## Finding the pressure that gives Ni2Ge (P6_3/mmc) a target mean nearest-neighbour distance

At which pressure does Ni2Ge (P6_3/mmc) attain a mean nearest-neighbour distance of 2.2958 Å, within 0.0030 Å? PET-OMAD-S calculations in UPET address this. We considered exclusively the values 0, 5, 10, 15 and 20 GPa.

Starting from 0 GPa, the result is 2.3641 Å. Because pressure usually brings the atoms closer together, a result that is too high points to 10 GPa as the next setting. This run gives 2.3262 Å. The linear estimate from the last two runs is about 18.0 GPa. At 20 GPa, nearest to it, the result is 2.2966 Å. This lies within the tolerance of the target, so the search ends after three runs.